Controlling the mean nearest-neighbour distance of NbN (NiAs type) through the biaxial strain in the (10-10) plane

To locate the biaxial strain in the (10-10) plane giving a mean nearest-neighbour distance of 2.15 Å (within 0.01 Å) for NbN (NiAs type), a series of PBEsol calculations was run in Quantum ESPRESSO 7.5. The grid of settings comprised -3, -2, -1 and 0 % only.

The search began at 0 %, where the value was 2.19 Å. The result was too high. It is known that stretching a crystal usually moves its atoms apart. The search therefore moved to -2 %, and this run gave 2.17 Å.

Since the previous step was in the correct direction but too small, a run at -3 %, further along, was carried out. It yielded 2.15 Å. With this result inside the tolerance, the search ended.